Which of 15 tin-doped crystals reaches a substitution energy of 1.062 eV, within 0.200 eV? To answer this, the substitution energy is calculated with PBEsol in the unnamed code, one candidate after another. Previous calculations supply the distance to the site's neighbours of all candidates considered here, which are listed in the following table.

| candidate | crystal structure | defect | mean distance to neighbours (Å) |
|---|---|---|---|
| Hf2SiGeTe2 | P-4m2 | Sn-doped, cell of 24 atoms | 2.97 |
| WMo3N4 | Cm | Sn-doped, cell of 32 atoms | 2.32 |
| Ga4FeCo3 | P4/mmm | Sn-doped, cell of 32 atoms | 2.54 |
| AlFeCo2 | Heusler | Sn-doped, cell of 32 atoms | 2.51 |
| AlAs | NiAs type | Sn-doped, cell of 36 atoms | 2.74 |
| RuP3 | P-1 | Sn-doped, cell of 48 atoms | 2.45 |
| ZrHf2Ti2N5 | C2/m | Sn-doped, cell of 30 atoms | 2.22 |
| PtN2 | Pa-3 | Sn-doped, cell of 24 atoms | 2.16 |
| Mg2AlIn | P2/m | Sn-doped, cell of 32 atoms | 3.18 |
| Cu3PSe4 | I-42m | Sn-doped, cell of 40 atoms | 2.56 |
| LaGa2PtIr | Cmme | Sn-doped, cell of 30 atoms | 2.61 |
| Ti3AlC | Pm-3m | Sn-doped, cell of 35 atoms | 2.97 |
| MoN | P6_3mc | Sn-doped, cell of 32 atoms | 2.30 |
| Al3CuP2Se2 | P-4m2 | Sn-doped, cell of 32 atoms | 2.57 |
| ScAlIn2O6 | R3 | Sn-doped, cell of 40 atoms | 2.10 |

Earlier results for tin-doped crystals show that those with a larger distance to the site's neighbours mostly have a lower substitution energy, and this trend guides the choice of candidates.

The first crystal calculated is Sn-doped Ti3AlC, which gives −0.260 eV. Because the value is below the target, Sn-doped AlAs is tried next, since its distance to the site's neighbours of 2.74 Å is smaller. It returns 0.972 eV. The search therefore ends with this crystal, which matches the target of 1.062 eV after two runs.